Goal: a maximum zone-centre phonon frequency without LO shift of 526 cm⁻¹ for ZrN (rock salt), within 1 cm⁻¹, by choice of pressure. The runs are done with PBEsol in Quantum ESPRESSO 7.5. The calculations can be set up for the following settings and no others: 0, 2.5, 5 and 7.5 GPa.

We start at 0 GPa and obtain 500 cm⁻¹.

The first result, taken at an end of the range, was too low. This leaves only one direction open. Running with 5 GPa gives 518 cm⁻¹.

A straight line through the last two runs reaches the target at about 7.2 GPa. The nearest available setting is 7.5 GPa, which gives 526 cm⁻¹.

The deviation from the target of 526 cm⁻¹ is within the tolerance, so no further runs are needed.